We want to find the pressure at which the lattice parameter a of Ni2SbAs (P-6m2) comes to 3.8260 Å, to within 0.0040 Å, using MACE-MPA-0 calculations in MACE 0.3.16. Only the settings 0, 2, 4 and 8 GPa are available for runs.

The search begins at 0 GPa, with a result of 3.8330 Å.

Our current value was too high. Physics helps here: pressure usually shortens the lattice parameters. That fixes the side of the next setting, 2 GPa, and the run there gave 3.8140 Å. No available setting meets the tolerance. The neighbours 0 GPa and 2 GPa bracket the target of 3.8260 Å, yet both miss it. Of the two, 0 GPa comes closest with 3.8330 Å, and interpolating linearly between them puts the target near 0.7 GPa.